At which share of Hf replaced by W does the lattice parameter a of HfO2 (P4_2/nmc) reach 3.5674 Å, within 0.0009 Å? This is answered here by calculations with PBEsol in the unnamed code. Keep in mind that runs exist only for 0, 6.25, 12.5 and 25 %, so the answer must be one of these settings.

The first run, at 25 %, gives 3.5484 Å. Run one used an extreme setting and fell short of the target. With only one direction left to try, 12.5 % came next and gave 3.5619 Å. Drawing a straight line through the last two points gives about 7.4 % for the target. The nearest setting we can use is 6.25 %. It gives 3.5627 Å. The direction was right but the step too short. A run further on, at 0 %, gives 3.5670 Å. The value is within the tolerance, which completes the search after four runs.

For reference, the runs described in this section are listed below in the order they were performed.

```json
[
  {"share replaced (%)": 25, "a (Å)": 3.5484},
  {"share replaced (%)": 12.5, "a (Å)": 3.5619},
  {"share replaced (%)": 6.25, "a (Å)": 3.5627},
  {"share replaced (%)": 0, "a (Å)": 3.5670}
]
```